# Tuning Ga2SbN (P3m1) to a set volume per atom through the pressure

Question: at which pressure does the volume per atom of Ga2SbN (P3m1) reach 15.63 Å³, within 0.10 Å³? Calculations with PBEsol in VASP answer it. Runs are available only at 0, 5, 10 and 15 GPa.

The first run is at 0 GPa. It gives 18.58 Å³. Current value: too high. It is known that pressure lowers the volume per atom. That points to 5 GPa, which gives 17.12 Å³. A straight line through the last two runs reaches the target at about 10.1 GPa. The nearest setting available is 10 GPa. It gives 16.29 Å³. A straight line through the two latest runs meets the target at about 14.0 GPa. At 15 GPa, the nearest setting, the run gives 15.65 Å³. This meets the target of 15.63 Å³. No further runs.